How the share of W replaced by Mo can bring NbW3Te8 (Pm) to a wanted volume per atom

At which share of W replaced by Mo does the volume per atom of NbW3Te8 (Pm) come to 24.539 Å³, within 0.010 Å³? This question is answered here with PBE+D3(BJ) calculations in the unnamed code. Only the settings 0, 33.3, 66.7 and 100 % were available for the runs.

The search begins at 66.7 %, where the result is 24.459 Å³. Since the value is too low and a single run cannot tell which direction to move in, a second run at 0 % was needed, and it gives 24.606 Å³.

A straight line through the last two runs reaches the target at about 30 %, so the next run was made at the nearest available setting, 33.3 %, which gives 24.538 Å³. This value is sufficiently close to the target, and so no further runs were needed.

For reference, every run from this search is collected in the following table, in the order they were made.

| share replaced (%) | volume per atom (Å³) |
|---|---|
| 66.7 | 24.459 |
| 0 | 24.606 |
| 33.3 | 24.538 |